The aim is to find, among 14 crystals that contain arsenic, a crystal whose density is 4.421 g/cm³ within 0.100 g/cm³. Each candidate is calculated in turn with PBE+D3(BJ) in SIESTA. Known for all candidates is the mean atomic mass, listed here:

| candidate | structure | mean atomic mass (u) |
|---|---|---|
| Ga4AsP3 | P-43m | 55.84 |
| GaIn3As4 | R3m | 89.23 |
| GaAs | wurtzite | 72.32 |
| Al2Ga2SbAs3 | Cm | 67.49 |
| AlIn3As3N | P3m1 | 76.28 |
| Al4Sb3As | P-43m | 68.52 |
| CdAs2 | I4_122 | 87.42 |
| Al2GaInSb2As2 | Pmm2 | 78.98 |
| Mg2AsCl | R3m | 39.75 |
| Ga5InAs5P | Cm | 72.42 |
| GaInAsN | I2_12_12_1 | 68.37 |
| GaInAsP | R3m | 72.61 |
| AlGa4As5 | R3m | 68.05 |
| Al4As3P | Pm | 45.46 |

Within crystals that contain arsenic, mean atomic mass and density mostly rise together in earlier results, with a higher mean atomic mass giving a higher density. This guides which candidate comes next.

Calculated first, GaIn3As4 gives a density of 5.348 g/cm³. That lies above the target. Choosing a lower mean atomic mass leads to AlIn3As3N, at 76.28 u, which gives 5.297 g/cm³. That is too high, so a crystal with a lower mean atomic mass comes next: Al2Ga2SbAs3, with 67.49 u. It gives 4.543 g/cm³. Too high, so the search moves to a lower mean atomic mass. Ga4AsP3, at 55.84 u, gives 4.374 g/cm³. It is therefore the crystal that was sought, and no further candidates need checking.